Calculations with PBEsol (VASP) are used to find the thickness of a film with (10-10) faces that brings the band gap of InAs (wurtzite) to 1.376 eV, within 0.050 eV. Calculations are available only at the following settings: 3.7, 7.4, 11.2 and 14.9 Å.

An initial run at 11.2 Å gives 0.576 eV. This is below the target. A second run at 14.9 Å establishes the direction and gives 0.404 eV. The last step moved away from the target. The next run, on the other side, at 3.7 Å, gives 1.365 eV. This agrees with the target within the tolerance. The search ends after three runs.